**Selection from crystals of space group I-4m2 on the basis of mean nearest-neighbour distance**

We require a crystal, from 8 crystals of space group I-4m2, whose mean nearest-neighbour distance is 2.813 Å (tolerance 0.030 Å). Each candidate is calculated in turn with VASP at the rev-vdW-DF2 level. Each candidate's mean atomic mass is known in advance, as shown here.

```
candidate  mean atomic mass (u)
GeSb2Se4                     90
Sc2SnTe4                    103
Al2In3P5                     55
GeSb2Te4                    118
Zr4CN2                       58
GeSb2S4                      63
TiWO4                        49
SrGaCuP2                     57
```

Among crystals of space group I-4m2, a higher mean atomic mass has generally gone with a larger mean nearest-neighbour distance in earlier results, and the search is steered accordingly. Starting with Sc2SnTe4, the mean nearest-neighbour distance comes out at 2.906 Å. Since the value is too high, the search moves to a lower mean atomic mass and takes GeSb2Se4 (90 u), which yields 2.822 Å. That identifies the crystal sought. The search is complete after two runs.